The aim is to find, among 10 crystals that contain rubidium, one with a minimum direct gap of 3.263 eV ± 0.200 eV. Candidates are calculated one by one with HSE06 in VASP 6.6.1. The geometries used here come from a prior PBE relaxation.

Known values of the mean atomic mass for all candidates:

```
candidate          structure  mean atomic mass (u)
CsRbPb2Br6            P4/mmm                   111
CsRbI8                    Pc                   123
CsRbGe2Br6            P4/mmm                    84
CsRbTiCl6              F-43m                    53
RbAuBr3                 C2/m                   104
CsRbSn2Br6            P4/mmm                    94
Rb2Hf2O5              P4/mmm                    68
RbCdF3      cubic perovskite                    51
RbSrIBr2              P4/mmm                    92
Rb2KGaF6               Fm-3m                    39
```

The choice is guided by earlier results for crystals that contain rubidium. In these, the minimum direct gap is mostly smaller where the mean atomic mass is higher.

1. The first candidate is Rb2KGaF6. Its minimum direct gap comes out at 8.079 eV.
2. This is too high. A crystal with a higher mean atomic mass is next: CsRbSn2Br6, with 94 u. It gives 1.196 eV.
3. A straight line through the last two results puts the target at a mean atomic mass of about 77 u. Of those left, CsRbGe2Br6 is nearest, with 84 u. It gives 1.265 eV.
4. The value is below the target, so we pick a lower mean atomic mass. CsRbTiCl6 has 53 u and gives 3.611 eV.
5. To bring the value down, a crystal with a higher mean atomic mass is chosen. This is Rb2Hf2O5 (68 u), which gives 3.345 eV.

That is within the tolerance, so this crystal is the one sought. The search took five runs.